This section determines, by PBEsol calculations in VASP 6.6.1, the pressure that brings the density of CuSbS2 (R3m) to 5.029 g/cm³ with a tolerance of 0.030 g/cm³. Calculations can be run only at the following settings: 0, 2, 4 and 8 GPa.

A first calculation at 0 GPa returns 4.873 g/cm³. The value so far is too low. Since pressure raises the density, the next setting lies on the side this indicates, and 2 GPa gives 5.049 g/cm³. The result is within tolerance, which concludes the search. An interpolation between runs places the exact value of 5.029 g/cm³ at around 1.77 GPa.